Setting the Fermi velocity of ZnPbSeS (P4/mmm) by variation of pressure

A search was made for the pressure that brought the Fermi velocity of ZnPbSeS (P4/mmm) to 7.95 ×10⁵ m/s, within 0.04 ×10⁵ m/s, using calculations with r2SCAN in VASP. Runs were possible only at the following settings: 0, 2, 4 and 6 GPa.

A first calculation was carried out at 0 GPa and gave 7.21 ×10⁵ m/s. Because the opening run sat at an extreme of the range and its result fell short of the target, the search continued from the one side left open. Setting 4 GPa was tried next and yielded 7.73 ×10⁵ m/s.

A linear estimate put the target at approximately 5.7 GPa. The closest setting that could be used was 6 GPa, where the result was 7.95 ×10⁵ m/s. The value was within the tolerance, so the search concluded after three runs.